This part of the data set asks at which strain along [100] under uniaxial stress the volume per atom of Hf2Ti3N5 (I4/mmm) reaches 10.36 Å³, within 0.01 Å³. The answer comes from calculations with PBEsol in VASP 6.6.1. Calculations exist at 0, +0.75, +1.5 and +2.25 %. Settings in between were not run.

The first setting tried is +0.75 %, and the result is 10.28 Å³.

At this point the value is too low. The search continues on the side given by the fact that stretching a crystal usually gives it more volume, which leads to +2.25 % and a result of 10.36 Å³. This meets the target of 10.36 Å³ within the tolerance. The search took two runs in total.